Goal: one of 13 point defects in crystals that contain bismuth with a maximum gap near the Fermi level of 1.1 eV, within 0.1 eV. Candidates are calculated singly with r2SCAN+rVV10 in the unnamed code.

The table gives the distance to the site's neighbours of each candidate, taken from earlier calculations.

| candidate | crystal structure | defect | mean distance to neighbours (Å) |
|---|---|---|---|
| Bi4Sb2Te9 | C2/m | Sn-doped, cell of 30 atoms | 3.10 |
| SnBiSbTe4 | C2/m | Ag-doped, cell of 42 atoms | 3.03 |
| Bi2TeO2 | I4/mmm | Se-doped, cell of 25 atoms | 3.69 |
| BiVO4 | I4_1/a | W-doped, cell of 24 atoms | 1.81 |
| Ge2BiSbTe5 | R3m | Sc-doped, cell of 36 atoms | 2.96 |
| AgBiAsI | R3m | 25% S | 3.00 |
| SrAgBiSe3 | P2_1/m | Sn-doped, cell of 24 atoms | 2.88 |
| BaBBiS4 | P-1 | In-doped, cell of 42 atoms | 2.44 |
| SrBi2O4 | C2/m | P-doped, cell of 28 atoms | 2.52 |
| BiSb5Te6Se3 | Cm | Cd-doped, cell of 30 atoms | 2.95 |
| BiSbTe2Se | P1 | Pb-doped, cell of 30 atoms | 3.10 |
| BiFeO3 | R3c | As-doped, cell of 40 atoms | 2.16 |
| Hg3Bi2S2Cl8 | C2/m | 25% Pb | 2.83 |

Earlier results for point defects in crystals that contain bismuth show that those with a larger distance to the site's neighbours mostly have a smaller value of maximum gap near the Fermi level. I use this to choose the next candidate. The first candidate is Sc-doped Ge2BiSbTe5, with a maximum gap near the Fermi level of 0.2 eV. Too low, so I move to a smaller distance to the site's neighbours and pick In-doped BaBBiS4 (2.44 Å). The result is 1.8 eV. From the last two results, a linear estimate puts the target at a distance to the site's neighbours of about 2.67 Å. Among the remaining crystals, P-doped SrBi2O4 is closest with 2.52 Å. It gives 1.1 eV. That matches the target of 1.1 eV within the tolerance, and I stop after three runs.